# Finding the biaxial strain in the (0001) plane at which CuPt (R-3m) reaches a chosen basal-plane product of resistivity and mean free path

The task is to find the biaxial strain in the (0001) plane at which CuPt (R-3m) has a basal-plane product of resistivity and mean free path of 6.752 ×10⁻¹⁶ Ω m², to within 0.007 ×10⁻¹⁶ Ω m², using calculations with r2SCAN in the unnamed plane-wave code. The set of possible settings is fixed: runs can be made at 0, +1, +2 and +3 %, but not at any other value.

A first run at +1 % gives a value of 6.770 ×10⁻¹⁶ Ω m². This is too high, and from a single run we cannot tell which way to go, so we make a second run at 0 %. It gives 6.748 ×10⁻¹⁶ Ω m². This lies within the tolerance of the target, so the search ends here. An interpolation between the runs places the exact value of 6.752 ×10⁻¹⁶ Ω m² at about +0.18 %.